I searched for the pressure that gives BaAlGeH (P3m1) a lattice parameter a of 4.2811 Å, accepting a deviation of 0.0060 Å. All runs used PET-MAD-S 1.6 with UPET. No settings other than 0, 2, 4 and 8 GPa can be used for the runs.

At 0 GPa, the calculation gives 4.3499 Å. At this point the result is too high. It is known that pressure usually shortens the lattice parameters, so the search moves to 4 GPa. This gives 4.2781 Å.

This lies within the tolerance, so the search ends here. By interpolating the calculated results, the setting for exactly 4.2811 Å comes out at approximately 3.83 GPa.